The aim was to find the pressure that brings the mean nearest-neighbour distance of Mg2Ge (antifluorite) to 2.7347 Å, within 0.0010 Å. I calculated it with r2SCAN in VASP 6.6.1. Calculations are possible at 0, 0.5, 1 and 1.5 GPa only, and at no other setting.

At 0 GPa, the first run gives 2.7512 Å.

The current value is too high. From physics, pressure usually brings the atoms closer together. The next setting is therefore 1 GPa, and there the value is 2.7349 Å. I accepted this value, since it lies within the tolerance, and made no further runs.